**GeSnTeS (P4/mmm): setting the density by pressure**

For GeSnTeS (P4/mmm), runs with r2SCAN in GPAW 26.7.0 search for the pressure that brings the density to 6.11 g/cm³, within 0.03 g/cm³. At settings other than 0, 2, 4 and 6 GPa, no runs can be done.

With 0 GPa as the starting point, the value is 5.57 g/cm³.

It is known that pressure raises the density. With the current value too low, that points to 2 GPa, and the run there gives 5.76 g/cm³.

Following a straight line through the last two runs leads to about 5.7 GPa. At 6 GPa, nearest to that, the result is 6.11 g/cm³.

This falls within the tolerance, so the search for 6.11 g/cm³ ends with three runs.